Using Quantum ESPRESSO with PBE, we search for the pressure that gives LiBr (rock salt) a lattice parameter a of 5.097 Å, accepting any result within 0.030 Å of this value. Only the settings 0, 5, 10 and 15 GPa are admissible in the runs, which means that the search proceeds over these values alone.

The search opens with a run at 0 GPa, which gives 5.510 Å.

As the current result is too high and pressure usually shortens the lattice parameters, the search continues on the side this indicates, with 10 GPa. That run gives 5.098 Å.

The target of 5.097 Å is thus met within the tolerance, which concludes the search.